We search for the pressure that brings the density of SnS2 (P6_3mc) to 5.12 g/cm³ within 0.04 g/cm³, using r2SCAN+D3(BJ) in VASP. Runs are available at 0, 2, 4, 6 and 8 GPa and at no other setting.

A first calculation at 6 GPa gives 4.99 g/cm³.

It is known that pressure raises the density. As the present result is too low, the search continues with 8 GPa and finds 5.12 g/cm³. The value is close enough to the target, so the search concludes after two runs.